## Searching crystals that contain niobium for a wanted volume per atom

Question: which of these 12 crystals that contain niobium reaches a volume per atom of 10.97 Å³, within 0.10 Å³? We answer it with PBE+U in VASP, one candidate per run. We already know the mean atomic mass of all candidates. The table gives it.

```
candidate     structure  mean atomic mass (u)
Li3NbNi2O6         C2/m                 27.26
Nb2ZnCo2O8         C2/c                 38.23
K2Nb4Ni2O13        C2/m                 36.91
Ba3NbV2O9            P1                 50.05
Eu5Nb4O15         P-3m1                 57.14
Sr2NbVO6         I4/mmm                 41.51
RbNbCr3O9        Pmn2_1                 34.17
NaNbNiO4         P4_322                 34.08
Li2NbV3O8            Cc                 27.69
Mg2Nb2FeO8         C2/c                 32.17
Rb2Nb4Co2O13       C2/m                 41.35
NbMn3Cu2O8       P6_3mc                 36.63
```

Earlier results for crystals that contain niobium show a pattern. Those with a higher mean atomic mass mostly have a larger volume per atom. This guides our choice.

The search begins with NaNbNiO4, which gives 12.55 Å³. The value is above the target. So the next crystal should have a lower mean atomic mass. Li3NbNi2O6 has 27.26 u, and it gives 9.35 Å³. We draw a straight line through the last two results. It points to a mean atomic mass of about 30.71 u. The closest remaining crystal is Mg2Nb2FeO8 (32.17 u). Its result is 11.67 Å³. A straight line through the last two results reaches the target at a mean atomic mass of about 30.69 u. The nearest remaining candidate is Li2NbV3O8, with 27.69 u. We get 10.91 Å³. The search ends here, after four runs. This is the crystal we looked for.